Search over 12 crystals that contain beryllium for a band gap of 2.51 eV within 0.20 eV. Method: PBE in the unnamed plane-wave code, one candidate per run.

From earlier calculations, the candidates have the following mean nearest-neighbour distances.

| candidate | structure | mean nearest-neighbour distance (Å) |
|---|---|---|
| Be3HgTe2S2 | R3m | 2.33 |
| BeGa2O4 | P2_1/m | 1.75 |
| MgBe3O4 | I-42m | 1.71 |
| MgBe4Cu | F-43m | 2.32 |
| Ti8Mn4BeOs3 | Pm-3m | 2.61 |
| Ca2Be4As3P | Cm | 2.41 |
| TaBe12 | I4/mmm | 2.16 |
| CaBe3O4 | P-62c | 1.69 |
| CaBe2P2 | P-3m1 | 2.36 |
| BaBe3O4 | P-62c | 1.74 |
| Be3Cd3Se5S | P3m1 | 2.35 |
| YNbBe2SiGe | P3m1 | 2.39 |

In earlier results for crystals that contain beryllium, mean nearest-neighbour distances and band gaps mostly move in opposite directions, a larger mean nearest-neighbour distance going with a smaller band gap. This guides the choice.

1. MgBe4Cu comes first and yields 0.00 eV.
2. Too low. Next is BeGa2O4, whose mean nearest-neighbour distance is smaller (1.75 Å). Result: 2.62 eV.

The result meets 2.51 eV within the tolerance, and this crystal is the one looked for.